Here the biaxial strain in the (100) plane is varied until the minimum direct gap of SiGe (Pmma) comes to 0.37 eV, allowing 0.04 eV either way. Each run is an HSEsol calculation in VASP. Before these calculations, the structures had been relaxed with a different method, PBEsol. The set of settings is fixed at -3, -2, -1 and 0 %, and runs outside that set are not possible.

At 0 % the result is 1.12 eV.

The first run used a setting at one end of the range, and its value came out too high. That leaves only the settings on one side, so the next run uses -1 %. It gives 0.96 eV.

The direction was right, but the step was too short. At -2 % the result is 0.71 eV.

Fitting a straight line to the last two runs gives roughly -3.4 %. Taking the nearest available setting, -3 %, the result is 0.37 eV.

This result is close enough to 0.37 eV, and the search ends after four runs.